Calculations with SevenNet-l3i5 in SevenNet 0.13.0 are used to search 9 crystals of space group P-42_1m that contain oxygen for one with an elastic constant C12 of 137.16 GPa, within 2.00 GPa. Only one candidate is calculated at a time.

The following values of the mean nearest-neighbour distance are available from earlier calculations.

```
candidate   mean nearest-neighbour distance (Å)
HfSnO4                                     2.09
TiVO4                                      1.95
HfVO4                                      1.96
GeSnO4                                     1.95
Sr2CdSi2O7                                 1.84
AlGaTeO6                                   1.93
ZrGeO4                                     1.96
SnSiO4                                     1.85
TiNbO4                                     2.01
```

For crystals of space group P-42_1m that contain oxygen, earlier results indicate that the elastic constant C12 is mostly higher where the mean nearest-neighbour distance is larger. This trend is used in choosing the next candidate.

The first candidate is HfSnO4, and its elastic constant C12 is found to be 166.17 GPa.

A value above the target calls for a crystal with a smaller mean nearest-neighbour distance. The choice falls on TiNbO4 (2.01 Å), which yields 180.38 GPa.

The result for TiNbO4 has moved away from the target, contrary to the rule of thumb, so the mean nearest-neighbour distance is evidently not all that matters. The search is nevertheless continued. As the result is too high, AlGaTeO6 is taken next, its mean nearest-neighbour distance of 1.93 Å being smaller. The calculation gives 136.22 GPa.

This result is within the tolerance of the target, so the search among the crystals is complete.